The task is to find the shear strain between [001] and [010] at which Ga3AlN4 (Cm) has a minimum direct gap of 2.60 eV, give or take 0.01 eV. We use LDA in SIESTA and try one setting after another. Only 0, +1.5, +3 and +4.5 % are available as settings for the runs, and any answer must be chosen from among them.

To get started, we calculate at 0 % and obtain 2.69 eV.

Since the first run sat at the edge of the available settings and its value was too high, all remaining candidates lie on one side. Of these, +3 % comes next, and it gives 2.60 eV.

The result lies within the tolerance, which means the search is finished. Reaching 2.60 eV took two runs.